To find which of 10 crystals that contain aluminium reaches a minimum direct gap of 1.2 eV (within 0.1 eV), I ran PBEsol+D3(BJ) in GPAW on one candidate after another. All geometries had been relaxed with PBE before I ran these calculations. I started from the mean atomic mass, which is known for all candidates:

| candidate | mean atomic mass (u) |
|---|---|
| Al2Ga3As3P2 (Imm2) | 55.0 |
| Al2AsP (Cm) | 40.0 |
| Al2GaAs2P (Imm2) | 50.8 |
| GaAlN2 (Cm) | 31.2 |
| Li2AlGaO4 (C2/m) | 21.8 |
| AlGaIn2O6 (P-6m2) | 42.2 |
| Al3Ga2As3P2 (Imm2) | 50.7 |
| Al5GaAs4P2 (Cm) | 47.2 |
| Al7InN8 (Pm) | 26.0 |
| Al2BN3 (Cmc2_1) | 17.8 |

I chose the next candidate using a trend from earlier results: for crystals that contain aluminium, a higher mean atomic mass mostly means a smaller minimum direct gap.

1. I started with Al7InN8, which gives 2.5 eV.
2. Since the value is too high, the next choice is Al2AsP, whose mean atomic mass is higher at 40.0 u. The result is 1.6 eV.
3. Fitting a straight line to the last two results, the target should be at a mean atomic mass of roughly 46.2 u. The closest remaining candidate is Al5GaAs4P2 (47.2 u), which gives 1.6 eV.
4. This is too high, so a crystal with a higher mean atomic mass is next: Al3Ga2As3P2, with 50.7 u. It gives 1.3 eV.

So this is the crystal I was looking for.